### Biaxial strain in the (100) plane required for a target onset of strong absorption in AgGaS2 (I-42d)

For AgGaS2 (I-42d), the biaxial strain in the (100) plane giving an onset of strong absorption of 2.878 eV, within 0.008 eV, was sought. The runs used r2SCAN in VASP. Runs were available for 0, +1.2, +2.4 and +3.6 %, and only for these.

The first run, at 0 %, gave 2.974 eV. With the first run at the end of the range and its value too high, only one direction was left to search. The run at +2.4 % followed and returned 2.875 eV. The result lay within the tolerance of the target, so no further runs were made. Interpolation between the runs put exactly 2.878 eV at about +2.33 %.